Screening point defects in crystals that contain silicon by change in volume per atom

Which of 10 point defects in crystals that contain silicon has a change in volume per atom of 0.587 %, within 0.100 %? We calculate the change in volume per atom candidate by candidate with LDA in CP2K.

Earlier calculations give the distance to the site's neighbours for every candidate, as the following table shows.

| candidate | crystal structure | defect | mean distance to neighbours (Å) |
|---|---|---|---|
| SiGe2Sn | P-4m2 | 25% B | 2.15 |
| Si4Ge3C | R3m | 25% In | 2.60 |
| Si3C | P-4m2 | 8.33% P, +1.2% biaxial strain in the (001) plane | 2.28 |
| SiP2 | Pa-3 | Ge-doped, cell of 24 atoms | 2.46 |
| Ti2SiGe | C2/m | 25% As | 2.82 |
| Ti2Si3Ge | C222 | 5.56% Ga | 2.68 |
| Ti3NiSi4 | Pm | 6.25% Ge | 2.59 |
| SiGe3 | P-6m2 | As-doped, cell of 32 atoms | 2.45 |
| SiGeSn2 | P3m1 | Ga-doped, cell of 32 atoms | 2.52 |
| SiS2 | CdI2 type | Ga-doped, cell of 27 atoms | 2.39 |

Among point defects in crystals that contain silicon, a larger distance to the site's neighbours mostly goes with a larger change in volume per atom, according to earlier results. We use this to pick the next candidate.

For SiGe2Sn with 25% B, the first candidate, we obtain a change in volume per atom of -4.948 %.

Too low. Next comes Ga-doped SiGeSn2, with a larger distance to the site's neighbours of 2.52 Å. We obtain 0.236 %.

Drawing a straight line through the last two results, we expect the target at a distance to the site's neighbours of about 2.55 Å. The nearest candidate left is Ti3NiSi4 with 6.25% Ge (2.59 Å), which yields 0.401 %.

The last two results define a line that meets the target at a distance to the site's neighbours of roughly 2.67 Å. We choose Ti2Si3Ge with 5.56% Ga, with 2.68 Å, and get 0.579 %.

With its value inside the tolerance around the target of 0.587 %, this crystal completes the search after four runs.